Which of 10 crystals that contain cadmium has a maximum zone-centre phonon frequency without LO shift of 143.15 cm⁻¹, within 9.00 cm⁻¹? To answer this, we calculated the maximum zone-centre phonon frequency without LO shift of the candidates one at a time, with PET-OMat-S in UPET. The following table lists the candidates together with their mean atomic mass, known in advance.

\begin{tabular}{lrr}
\hline
candidate & structure & mean atomic mass (u) \\
\hline
Zn3Cd2Te2S3 & R3m & 77.23 \\
CdHgSnSe3 & P3m1 & 111.44 \\
RbKCd2F6 & Fm-3m & 46.34 \\
Cd3PbSe4 & Amm2 & 107.54 \\
Mg2Cd2Te2SeS & Pmm2 & 79.96 \\
MgCdTeSe & Pmm2 & 85.82 \\
CdPbTe2 & Pmc2\_1 & 143.70 \\
La2CdP2Te & P-6m2 & 96.63 \\
CdPbSe2 & P3m1 & 119.39 \\
Cd4HgTe5 & I-4 & 128.82 \\
\hline
\end{tabular}

Among crystals that contain cadmium, a higher mean atomic mass has generally gone together with a lower maximum zone-centre phonon frequency without LO shift in earlier results, so the search was steered accordingly.

The first candidate was Zn3Cd2Te2S3, whose maximum zone-centre phonon frequency without LO shift came out as 304.89 cm⁻¹. This is too high, so we turned next to a crystal with a higher mean atomic mass, namely CdPbSe2, whose mean atomic mass is 119.39 u. It gave 163.83 cm⁻¹. The last two results, joined by a straight line, suggest a mean atomic mass of about 125.57 u. The nearest remaining candidate is Cd4HgTe5 (128.82 u), for which we found 140.14 cm⁻¹. This is the crystal that was sought, so the search ended here after three runs.